## Adjusting the pressure until InGeBi3Te7 (P3m1) has the wanted mean nearest-neighbour distance

You want to know what pressure brings the mean nearest-neighbour distance of InGeBi3Te7 (P3m1) to 3.007 Å, give or take 0.002 Å. I find out with r2SCAN+rVV10 in the unnamed plane-wave code. The available runs cover 0, 1, 2 and 3 GPa, with nothing in between.

My first run is at 0 GPa. It gives 3.022 Å. The value so far is too high. Since pressure usually brings the atoms closer together, I move to 2 GPa, which gives 2.996 Å. From the last two runs, a linear estimate gives about 1.2 GPa. The nearest available setting is 1 GPa, and there I get 3.008 Å. It falls within the tolerance, which ends the search after three runs.